**Determination of the pressure at which SrIBr (P4/nmm) attains a target lattice parameter c**

For SrIBr (P4/nmm), the pressure giving a lattice parameter c of 7.636 Å, with a tolerance of 0.009 Å, was searched for. The calculations were carried out at the PBE+D3 level using CP2K 2026.2. No runs can be carried out except at 0, 0.5, 1 and 1.5 GPa.

A first calculation was made at 0.5 GPa, yielding 7.652 Å.

So far the result is too high. It is known that pressure usually shortens the lattice parameters. Accordingly, 1 GPa is chosen as the next setting, and 7.609 Å is obtained.

The search is ended without a suitable setting. For the neighbouring settings 0.5 GPa and 1 GPa, results on either side of 7.636 Å were obtained, and neither lies within the tolerance. The nearest result, 7.652 Å, was given by 0.5 GPa. Linear interpolation between the two places the target at about 0.69 GPa.